**Candidates among crystals that contain phosphorus with a prescribed minimum direct gap**

Calculations with r2SCAN in the unnamed code, performed for one candidate at a time, were used to find which of 14 crystals that contain phosphorus has a minimum direct gap of 1.29 eV, within 0.10 eV. The crystal structures used here had previously been relaxed with PBEsol. The mean atomic mass of each candidate is already known and listed below.

\begin{tabular}{lrr}
\hline
candidate & structure & mean atomic mass (u) \\
\hline
AlGa2BP4 & P3m1 & 38 \\
LiPSO & P3m1 & 21 \\
Ga2In2SbP3 & Cm & 73 \\
BeSnP2 & I-42d & 47 \\
AlGa4As4P & Cm & 64 \\
LiAsP3HO10 & C2 & 21 \\
GaIn6P7 & R3m & 70 \\
Al4Ga4As5P3 & Pm & 53 \\
Al5In3P8 & Cm & 45 \\
In6AsP5 & P3m1 & 77 \\
SbPO4 & P2\_1/m & 36 \\
Ga2In2AsP3 & Cm & 67 \\
ZnSnP2 & I-42d & 62 \\
AlGa5As3P3 & Cm & 58 \\
\hline
\end{tabular}

In earlier results for crystals that contain phosphorus, those with a higher mean atomic mass were mostly found to have a smaller minimum direct gap, and the candidates were selected accordingly. With LiAsP3HO10 as the first candidate, the minimum direct gap is 5.01 eV. Next, Ga2In2SbP3 was chosen for its higher mean atomic mass of 73 u, since the previous value was too high. It yields 0.18 eV. Assuming a linear relation between the last two points, the target corresponds to a mean atomic mass of roughly 61 u. Among the candidates left, ZnSnP2 is closest at 62 u, and it yields 1.29 eV. The search among crystals stopped here, with the sought crystal identified after three runs.